The aim is to identify which of 12 crystals that contain titanium has an elastic constant C12 of 94 GPa, within 4 GPa. The elastic constant C12 is calculated for one candidate at a time with SevenNet-l3i5+D3(BJ) in SevenNet. The mean nearest-neighbour distance of each candidate is known from earlier calculations and is listed below.

| candidate | structure | mean nearest-neighbour distance (Å) |
|---|---|---|
| Ca2TiSiO6 | P4/mmm | 1.97 |
| TiSiO4 | F-43m | 1.66 |
| TiSnSe2S2 | P3m1 | 2.55 |
| TiSnPb2O6 | P4mm | 2.07 |
| TiSiC2 | P6_3mc | 1.93 |
| Ba2TiPbO6 | Fm-3m | 2.19 |
| Ca2TiMnO6 | P4/mmm | 2.05 |
| ZrTiS4 | P-3m1 | 2.49 |
| HfTiS4 | P-3m1 | 2.48 |
| Ti2NiPtGe2 | P-4m2 | 2.45 |
| Mg2TiGeO6 | R3 | 1.91 |
| TiSnS4 | P-3m1 | 2.50 |

Earlier results for crystals that contain titanium show that those with a larger mean nearest-neighbour distance mostly have a lower elastic constant C12. This is used to guide the choice of candidates.

1. Starting with HfTiS4, a value of 31 GPa was obtained.
2. As the last result is too low, Ca2TiSiO6, with a smaller mean nearest-neighbour distance (1.97 Å), was calculated next and gave 101 GPa.
3. Joining the last two results by a straight line, the target corresponds to a mean nearest-neighbour distance of approximately 2.02 Å. The calculation for Ca2TiMnO6, the nearest remaining candidate at 2.05 Å, gave 115 GPa.
4. The result for Ca2TiMnO6 moved away from the target, contrary to the rule of thumb, so the mean nearest-neighbour distance is evidently not the only factor. The search continues. To bring the value down, the search moved to a larger mean nearest-neighbour distance: Ba2TiPbO6, with 2.19 Å, gave 90 GPa.

With this result inside the tolerance, the search among the crystals was concluded after four runs.